Which of 9 crystals that contain antimony has a minimum direct gap of 0.67 eV, within 0.02 eV? The minimum direct gap is calculated with r2SCAN+D3(BJ) in GPAW, one candidate at a time. For each candidate, the formation energy is known from earlier work. The table collects these results.

```
candidate    structure  formation energy (eV/atom)
BiSbTe2Se       P2_1/m                       -0.27
Al4SbAs3         I-42m                       -0.49
BiSb3Te5Se         R3m                       -0.19
BiSb3Te2Se4         Pm                       -0.23
Bi2Sb4Te8Se         Cm                       -0.19
Al3Sb2As          P3m1                       -0.32
GeSbTe3            R-3                       -0.11
Bi3SbTe6            Cm                       -0.23
Ga3SbAs2         I-4m2                       -0.34
```

Earlier results for crystals that contain antimony show that those with a higher formation energy mostly have a smaller minimum direct gap. This guides the choice of candidate.

We start with Al4SbAs3. The calculated minimum direct gap is 1.51 eV.

Since the result is too high, BiSb3Te2Se4 comes next. Its formation energy of -0.23 eV/atom is higher. The calculation gives 0.67 eV.

This meets the target of 0.67 eV, so the search ends here.